This search looks for the strain along [010] under uniaxial stress that brings the electronic permittivity of BaSnS2 (P2_1/c) to 7.84, to within 0.01, using PBEsol in the unnamed plane-wave code. Because runs can only be performed at -1, 0, +1 and +2 %, the question comes down to choosing among these settings.

To begin with, a run at 0 % gives 7.78.

This result is below the target, and one run alone cannot show which way the setting should move, so the next run is made at +1 %, giving 7.72.

On a linear estimate, the target lies at about -1.0 %. The nearest setting that can be used is -1 %, and it gives 7.84.

That is within the tolerance, so the search ends there, after three runs.